# Tuning the minimum direct gap of MgO (rock salt): a search over biaxial strain in the (110) plane

To find the biaxial strain in the (110) plane giving MgO (rock salt) a minimum direct gap of 4.75 eV (tolerance 0.03 eV), a series of PBEsol calculations was carried out in Elk 10.4.9. Results can only be obtained for -1, 0, +1 and +2 %.

At 0 %, the first calculation gives 4.66 eV. Too low, but with only one point the direction is unclear. A second run at −1 % gives 4.75 eV. This meets the target within the tolerance, so the search is complete after two runs.